The question here is which of 14 crystals of space group P-4m2 has a density of 2.629 g/cm³, within 0.300 g/cm³. The density is calculated with MACE-MPA-0 in MACE 0.3.16, one candidate at a time. The table below gives the known mean atomic mass of each candidate.

| candidate | mean atomic mass (u) |
|---|---|
| Zr2HfGeO8 | 46.80 |
| Al2PN | 24.74 |
| Ta5NbSb2 | 155.15 |
| Fe3Co2Cu7 | 60.85 |
| Mg2CdAsP | 53.38 |
| Hf2Ni2SiGe | 95.85 |
| CrFe2Co2Ni7 | 57.70 |
| In3AgP2Se2 | 84.03 |
| MnCo4Ni3 | 58.34 |
| ZrNbGe2O8 | 38.12 |
| Al2CuPt2Ir | 116.65 |
| Cd2TeSe | 107.85 |
| In4SbAsP2 | 89.74 |
| TiNbS4 | 44.84 |

The choice was guided by earlier results for crystals of space group P-4m2, where those with a higher mean atomic mass mostly had a higher density.

First came Ta5NbSb2. Its density came out at 13.887 g/cm³. Too high, so the search moved to a lower mean atomic mass. The next candidate, ZrNbGe2O8 with 38.12 u, gave 5.828 g/cm³. Since the result is above the target, I moved to a lower mean atomic mass and took Al2PN (24.74 u), which gave 2.782 g/cm³. Since that is close enough to 2.629 g/cm³, this crystal is the one the search was meant to find, and the search ends after three runs.